The goal is an ionisation energy of 3.71 eV, within 0.08 eV, among 14 films with (11-20) faces that contain phosphorus. We calculate candidates one by one with PBE in VASP.

Earlier calculations give the mean nearest-neighbour distance for every candidate, as the following table shows.

| candidate | crystal structure | film | mean nearest-neighbour distance (Å) |
|---|---|---|---|
| AlIn4As3P2(11-20) | R3m | 4.2 Å | 2.506 |
| AlB2SbP2(11-20) | P3m1 | 3.6 Å | 1.999 |
| Al4GaP5(11-20) | R3m | 7.8 Å | 2.348 |
| B2PN(11-20) | R3m | 8.7 Å | 1.637 |
| In5As2P2N(11-20) | R3m | 8.3 Å | 2.454 |
| La2ZnP2Te(11-20) | P-6m2 | 4.6 Å | 2.553 |
| BaYbPBr(11-20) | R3m | 6.7 Å | 2.879 |
| BaMg2P2(11-20) | P-3m1 | 11.0 Å | 2.703 |
| InP(11-20) | wurtzite | 4.2 Å | 2.509 |
| GaInAsP(11-20) | P3m1 | 6.2 Å | 2.438 |
| AlInP2(11-20) | R3m | 4.0 Å | 2.365 |
| Al3As2P(11-20) | P3m1 | 6.0 Å | 2.409 |
| SrIn2SbP(11-20) | P6_3mc | 4.4 Å | 2.713 |
| Al5Sb2P3(11-20) | R3m | 4.1 Å | 2.379 |

The choice of candidates follows earlier results for films with (11-20) faces that contain phosphorus, in which those with a larger mean nearest-neighbour distance mostly show a lower ionisation energy.

We begin with Al5Sb2P3(11-20) and obtain an ionisation energy of 5.58 eV. This is too high, so we move to a crystal with a larger mean nearest-neighbour distance: BaYbPBr(11-20), with 2.879 Å. It gives 3.14 eV. Fitting a straight line to the last two results gives about 2.762 Å for the mean nearest-neighbour distance. The closest candidate left is SrIn2SbP(11-20) (2.713 Å), which yields 3.76 eV. That makes this crystal the one we want, and we stop here.